Goal: find, among 10 crystals of space group Cmmm, a crystal with a Fermi velocity of 5.4 ×10⁵ m/s, within 0.1 ×10⁵ m/s. We run PBE in CP2K on one candidate at a time. The structures themselves were relaxed beforehand with PBEsol. What we do know up front is the mean atomic mass of every candidate:

<table>
<tr><th>candidate</th><th>mean atomic mass (u)</th></tr>
<tr><td>TaW</td><td>182.4</td></tr>
<tr><td>NbW</td><td>138.4</td></tr>
<tr><td>WMo</td><td>139.9</td></tr>
<tr><td>TaMo</td><td>138.4</td></tr>
<tr><td>NiCu</td><td>61.1</td></tr>
<tr><td>ZrTa</td><td>136.1</td></tr>
<tr><td>Fe2NiPt</td><td>91.4</td></tr>
<tr><td>VW</td><td>117.4</td></tr>
<tr><td>NbW3</td><td>161.1</td></tr>
<tr><td>TaNb</td><td>136.9</td></tr>
</table>

In crystals of space group Cmmm, the trend from earlier results is that the Fermi velocity is mostly higher where the mean atomic mass is higher. We'll let that guide the choice. Starting with NbW3, the result is 7.5 ×10⁵ m/s. Too high. Next is ZrTa, whose mean atomic mass is lower at 136.1 u, and it gives 4.4 ×10⁵ m/s. A straight line through the last two results puts the target at a mean atomic mass of about 144.2 u. The closest remaining candidate is WMo, at 139.9 u, and it gives 7.8 ×10⁵ m/s. Since the result is above the target, we pick TaNb with its lower mean atomic mass of 136.9 u. That gives 5.5 ×10⁵ m/s. This crystal fits, and the search ends after four runs.